## Adjusting the pressure to obtain a chosen lattice parameter a for Ga2SeS (P-6m2)

The aim of this part is to find the pressure at which the lattice parameter a of Ga2SeS (P-6m2) reaches 3.6348 Å, to within 0.0030 Å, using r2SCAN+rVV10 calculations in the unnamed plane-wave code. Only the settings 0, 1, 2 and 3 GPa were available for the runs.

Starting at 0 GPa, the calculation returns 3.6690 Å. Physics gives a clear hint here: pressure usually shortens the lattice parameters. With the value too high, the next setting to try was 1 GPa, and it produced 3.6504 Å. A straight line through the last two runs reaches the target at about 1.8 GPa, so the next run was made at the nearest available setting, 2 GPa, which gives 3.6330 Å. Since this result lies within the tolerance, the search was complete after three runs.